The maximum atomic spin moment of MnGeN2 (P3m1) depends on the biaxial strain in the (0001) plane. Using PBEsol in CP2K, we search for the setting that brings it to 2.55 μB, within 0.05 μB. The geometries entering these calculations come from an earlier relaxation with PBE. The setup permits calculations at -2, -1, 0, +1 and +2 %, and no other values can be chosen.

The run at 0 % serves as a starting point and gives 2.98 μB. The value is above the target, and one run alone does not indicate the direction of change. A second run at +2 % gives 3.47 μB. The last two runs suggest, by a linear estimate, a setting of about -1.8 %. The closest one available is -2 %, and it yields 2.44 μB. The target lies between the results at -2 % and 0 %, so the next run is made at -1 %, between them. It gives 2.57 μB. With 2.57 μB at -1 %, the target is met. By interpolation, the setting giving exactly 2.55 μB is about -1.15 %.

All of the runs discussed so far are collected in the following table, in the order of execution.

\begin{tabular}{lr}
\hline
strain (\%) & max. spin moment of an atom (μB) \\
\hline
0 & 2.98 \\
2 & 3.47 \\
-2 & 2.44 \\
-1 & 2.57 \\
\hline
\end{tabular}